We require the strain along [001] under uniaxial stress that brings the uniaxial stress of Zr2HfTiO8 (P-42m) to -2.21 GPa (tolerance 0.50 GPa). Runs were made with VASP at the PBEsol level. Only the settings -1.5, -0.75, +0.75 and +1.5 % are available for calculation.

At +0.75 % the result is 2.30 GPa.

The result stands too high, and more stretching needs more tensile stress. On that basis -1.5 % is chosen next and gives -5.19 GPa.

A straight line through the last two runs suggests -0.60 %. The nearest setting that can be used is -0.75 %, giving -2.52 GPa.

This is within tolerance of the target, so the search ends after three runs.

A complete record of the runs, in order of execution, is given in the table below.

\begin{tabular}{lr}
\hline
strain (\%) & uniaxial stress (GPa) \\
\hline
0.75 & 2.30 \\
-1.5 & -5.19 \\
-0.75 & -2.52 \\
\hline
\end{tabular}